**Worked example: which of the crystals of space group Amm2 has the wanted bulk modulus**

Problem: which of 11 crystals of space group Amm2 has a bulk modulus of 85.68 GPa, within 4.00 GPa? We calculate the bulk modulus one candidate at a time, with SevenNet-l3i5+D3(BJ) in SevenNet. We already know the volume per atom for every candidate from earlier calculations. They are collected in the following table.

\begin{tabular}{lr}
\hline
candidate & volume per atom (Å³) \\
\hline
Ca8BiAs3O2 & 23.25 \\
Rb2KTa3B2O12 & 13.49 \\
AlGaB2N4 & 8.24 \\
ScNbPb2O6 & 14.05 \\
Ca8Bi3AsO2 & 25.19 \\
RbK2Ta3B2O12 & 13.40 \\
SrTi2PbO6 & 12.36 \\
Ga4SbAs2P & 23.41 \\
Al4SbAs2P & 23.69 \\
Sr2ZrTiO6 & 13.53 \\
ScVPb2O6 & 13.60 \\
\hline
\end{tabular}

Earlier results for crystals of space group Amm2 show a trend. Those with a larger volume per atom mostly have a lower bulk modulus. We use this to guide the choice.

The search begins with Ga4SbAs2P, which gives 65.01 GPa. We are below the target. We therefore move to a smaller volume per atom. The candidate Ca8BiAs3O2 has 23.25 Å³ and gives 55.64 GPa. With Ca8BiAs3O2, the search took a step backwards. The volume per atom is evidently not the only influence. We keep searching. We are below the target. We therefore move to a smaller volume per atom. The candidate ScVPb2O6 has 13.60 Å³ and gives 84.77 GPa. The result agrees with the target 85.68 GPa within the tolerance. The search ends with this crystal after three runs.